We search among 12 films with (100) faces for one with an ionisation energy of 4.010 eV. A difference of 0.200 eV is allowed. Each candidate is calculated in turn with HSE06@PBE in GPAW. Before these calculations, all structures had been relaxed with PBE.

For each candidate, earlier calculations provide the band gap. The following table collects them.

| candidate | crystal structure | film | band gap (eV) |
|---|---|---|---|
| HfO2(100) | P4_2/mnm | 9.7 Å | 6.0 |
| Si2Ge(100) | C2/m | 11.8 Å, H-capped | 1.6 |
| YZnAsO(100) | P4/nmm | 5.9 Å | 1.0 |
| MgH2(100) | rutile | 9.0 Å | 4.6 |
| NbGaO4(100) | Cmmm | 9.8 Å | 2.1 |
| YAl3N4(100) | C2/m | 14.8 Å | 2.2 |
| KLi2PS4(100) | I-42m | 16.3 Å | 3.5 |
| ZrHfO4(100) | Pmmn | 7.2 Å | 5.5 |
| SiGe4(100) | C2/m | 17.4 Å, H-capped | 1.2 |
| KMgAs(100) | P4/nmm | 9.2 Å | 1.5 |
| Zn3SO2(100) | Imm2 | 7.0 Å | 3.2 |
| KAlF4(100) | I-4m2 | 14.6 Å | 8.4 |

For films with (100) faces, earlier results link band gap and ionisation energy. Where the band gap is larger, the ionisation energy is mostly higher too. This helps us pick candidates.

First we calculate HfO2(100). Its ionisation energy is 8.985 eV. This is too high. So we pick a crystal with a smaller band gap: SiGe4(100), with 1.2 eV. It gives 4.774 eV. This lies above the target. So we move to a smaller band gap. YZnAsO(100) has 1.0 eV and gives 3.936 eV. This crystal meets the target of 4.010 eV. The search ends after three runs.